The aim of this part of the work was to locate the pressure for which the volume per atom of Co3O4 (Fd-3m) equals 9.47 Å³ within a tolerance of 0.01 Å³. The calculations were carried out with PBE in Quantum ESPRESSO. Since runs are possible only at 0, 1.5, 3 and 4.5 GPa, the answer is restricted to these values.

The search started from 4.5 GPa, which gives a value of 9.30 Å³.

It is known that pressure lowers the volume per atom. As the current result was too low, this pointed to 3 GPa as the next setting, and the run there gave 9.37 Å³.

Drawing a straight line through the last two points suggests that the target is reached at roughly 0.9 GPa. At the nearest available setting, 1.5 GPa, the calculation yields 9.43 Å³.

From a linear estimate through the previous two runs, the target should lie at about 0.5 GPa. The closest setting that can be used is 0 GPa, and it gives 9.49 Å³.

No available setting reached the target of 9.47 Å³ within the tolerance. Although it lies between the results for the adjacent settings 0 GPa and 1.5 GPa, both miss it, with 0 GPa coming closest at 9.49 Å³. A straight line between the two results would reach the target at about 0.5 GPa.